Screening of crystals that contain bismuth for a prescribed volume per atom

This search determines which of 13 crystals that contain bismuth reaches a volume per atom of 13.2 Å³ within 0.8 Å³. The volume per atom is obtained with r2SCAN in VASP 6.6.1, for one candidate per run.

For guidance, the previously known mean atomic mass of each candidate is listed.

| candidate | structure | mean atomic mass (u) |
|---|---|---|
| AlBiO3 | P6_3/mmc | 56.79 |
| CuBi | NiAs type | 136.26 |
| GaBiTe3 | C2/m | 132.30 |
| Al3Bi2As | P3m1 | 95.64 |
| Cs2AgBiF6 | Fm-3m | 69.67 |
| BiCl2F | P4/mmm | 74.72 |
| Ba3Ca3AlBiO2 | P-4m2 | 80.02 |
| InNi3Bi | P-6m2 | 99.98 |
| BaBiO3 | Fm-3m | 78.86 |
| BiSb | rock salt | 165.37 |
| Li2NbBiO6 | Fm-3m | 41.18 |
| LaPb2BiO6 | R-3 | 85.83 |
| Ge2Bi2Te5 | Cm | 133.47 |

The choice is guided by earlier results for crystals that contain bismuth: in these, the volume per atom is mostly larger where the mean atomic mass is higher. Run 1, LaPb2BiO6: 16.6 Å³. Since the value exceeds the target, the search moves to a lower mean atomic mass. Cs2AgBiF6, at 69.67 u, gives 20.5 Å³. Contrary to the guiding assumption, Cs2AgBiF6 gives a value further from the target. Mean atomic mass alone does not account for the result. Further candidates are calculated. To lower the result, Li2NbBiO6 is chosen, whose mean atomic mass is lower (41.18 u). Its value is 12.9 Å³. This crystal meets the criterion, which concludes the search.